This search asks at which strain along [010] under uniaxial stress the minimum direct gap of NbAlO4 (C2/m) reaches 3.719 eV, within 0.005 eV. AM05 calculations in SIESTA 5.4.2 answer it. We take the crystal structures from relaxations carried out with r2SCAN. A run is possible at -1.6, -0.8, 0, +0.8 and +1.6 %, and at no setting in between or beyond.

Starting at -1.6 %, the calculation gives 3.783 eV. A value that is too high at the outermost setting leaves only one direction open. The search therefore tries -0.8 % next and obtains 3.770 eV. A linear estimate from the last two runs puts the target near +2.34 %. We run at +1.6 %, the closest setting available, and obtain 3.691 eV. From a linear estimate through the last two points, the target lies near +0.75 %. We take +0.8 %, the nearest setting, and get 3.718 eV. With this result inside the tolerance, the search is complete.

This table collects the runs described so far and keeps their order of execution.

| strain (%) | minimum direct gap (eV) |
|---|---|
| -1.6 | 3.783 |
| -0.8 | 3.770 |
| 1.6 | 3.691 |
| 0.8 | 3.718 |